### Which of the crystals of three elements reaches the target formation energy

Which of 13 crystals of three elements reaches a formation energy of -0.457 eV/atom within 0.100 eV/atom? We answer this by calculating each candidate in turn with r2SCAN in the unnamed code.

The table lists the mean atomic mass of each candidate, which is already known.

| candidate | mean atomic mass (u) |
|---|---|
| Ti5TaO10 (Amm2) | 36 |
| CaWO4 (I4_1/a) | 48 |
| Zr2NbO6 (Immm) | 41 |
| BaW2S6 (C2/m) | 77 |
| Ti3CN2 (Immm) | 31 |
| HfTa2Si6 (C222) | 79 |
| Ti3W3Sb2 (R32) | 117 |
| LiNbS3 (R3c) | 39 |
| AlGa8Ni6 (R-3) | 62 |
| Sc5NiAg4 (P4/mmm) | 71 |
| Y6Al2O (Fm-3m) | 67 |
| VWO5 (Amm2) | 45 |
| Al2Ru3Mo3 (R32) | 81 |

Earlier work on crystals of three elements shows the formation energy mostly rising together with the mean atomic mass, so candidates with a higher mean atomic mass are expected to have a higher formation energy. Our first calculation, on LiNbS3, returns -1.124 eV/atom. Since the value lies below the target, we choose a higher mean atomic mass and calculate VWO5 (45 u), which gives -2.339 eV/atom. Contrary to the rule of thumb, VWO5 takes the value further from the target. The mean atomic mass alone does not decide the outcome, and we continue. Since the value lies below the target, we choose a higher mean atomic mass and calculate Al2Ru3Mo3 (81 u), which gives -0.211 eV/atom. A linear estimate from the last two results suggests a mean atomic mass of about 77 u. Among those left, BaW2S6 is nearest, at 77 u. Its result is -1.006 eV/atom. Too low. The next candidate, HfTa2Si6, has a higher mean atomic mass (79 u) and yields -0.470 eV/atom. That matches the target of -0.457 eV/atom, and the search stops after five runs.